**Finding the biaxial strain in the (0001) plane at which AlCuO2 (R-3m) has the desired density**

Calculations with LDA, run in CP2K, are used to find the biaxial strain in the (0001) plane that gives AlCuO2 (R-3m) a density of 5.483 g/cm³ within 0.010 g/cm³. Runs can be carried out at the following settings only: -3, -2, -1 and 0 %.

A first run is made at 0 %. It gives 5.292 g/cm³. As stretching a crystal usually lowers its density, and the present result is too low, the setting -2 % lies on the appropriate side. Its run gives 5.477 g/cm³. This is within the tolerance, and the search ends here.